A search over biaxial strain in the (001) plane for the wanted strain normal to the plane of Mg3TeC (Pm-3m)

Take Mg3TeC (Pm-3m). We change its biaxial strain in the (001) plane until the strain normal to the plane is -1.152 %, within 0.100 %. The calculations are SevenNet-l3i5, done in SevenNet. The catch is that runs exist for -2.4, -1.2, +1.2 and +2.4 % and for nothing in between.

Start with -1.2 %. The value comes out at 0.644 %. The value came out too high. What we know is that a crystal that is stretched in a plane usually gets thinner across it. So +2.4 % is the sensible next step. It gives -1.214 %.

This meets the target -1.152 % within the tolerance. No more runs are needed. Between the runs, interpolation gives about +2.28 % for a value of exactly -1.152 %.